Calculations with LDA, carried out in CP2K, are used to find the strain along [100] under uniaxial stress that brings the uniaxial stress of Si2GeC (Cm) to -2.4 GPa, within 0.5 GPa. Of all possible settings, only -2.4, -1.2, +1.2 and +2.4 % are covered by calculations.

At +2.4 %, the starting point, the result is 4.4 GPa. At this point the value is too high. From physics, more stretching needs more tensile stress, so +1.2 % comes next, with a result of 2.6 GPa. Drawing a straight line through the two latest results puts the target near -2.1 %. At -2.4 %, the nearest setting, the result is -5.4 GPa. A straight line through the last two runs reaches the target at about -1.0 %. The nearest available setting is -1.2 %, which gives -2.7 GPa. Here the result is close enough to -2.4 GPa to fall within the tolerance, which ends the search.